### Tuning the strain normal to the plane of CdPSe3 (R-3) by biaxial strain in the (0001) plane

The target is a strain normal to the plane of -0.88 % for CdPSe3 (R-3), to within 0.10 %. The setting varied is biaxial strain in the (0001) plane, and each run uses r2SCAN+D3(BJ) in VASP 6.6.1. The data cover the settings -2, -1, +1 and +2 % and no others.

At +2 %, the starting point, the result is -1.22 %.

Given that a crystal that is stretched in a plane usually gets thinner across it, and that the present result is too low, the search continues with -1 %. The value there is 0.67 %.

On a straight line through the previous two results the target falls at about +1.5 %. Running at +1 %, the nearest setting, gives -0.61 %.

Between +1 % and +2 %, which are neighbours among the available settings, the result passes through -0.88 %, yet neither run lands within the tolerance. The search ends with +1 % as the closest, at -0.61 %. Interpolating linearly gives about +1.4 %.